Question: for which thickness of a film with (110) faces is the surface energy of ScN (rock salt) equal to 2.591 J/m², within 0.009 J/m²? I settle it with calculations at the PBE level in VASP. The settings available to me are 6.4, 9.6, 12.8 and 16 Å, and nothing in between.

At 16 Å I obtain 2.642 J/m².

Starting from the extreme setting gave a value that is too high, so I move inward to 9.6 Å. The result is 2.588 J/m². I am now within the tolerance of the target and stop after two runs.